## WMoS4 (P-6m2): the biaxial strain in the (0001) plane that gives a chosen density

Search over biaxial strain in the (0001) plane for WMoS4 (P-6m2). Target density: 6.55 g/cm³ within 0.01 g/cm³. Each run is a PBE+D3(BJ) calculation in the unnamed code. The available settings are -1, -0.5, 0, +0.5 and +1 %. No others can be run.

First setting 0 %. The value comes out as 6.50 g/cm³. The result is too low. From physics, stretching a crystal usually lowers its density. That points to -1 % as the next setting. -1 % gives 6.61 g/cm³. A straight line through the last two runs reaches the target at about -0.45 %. The nearest available setting is -0.5 %. It gives 6.55 g/cm³. This is close enough. The search is complete after three runs.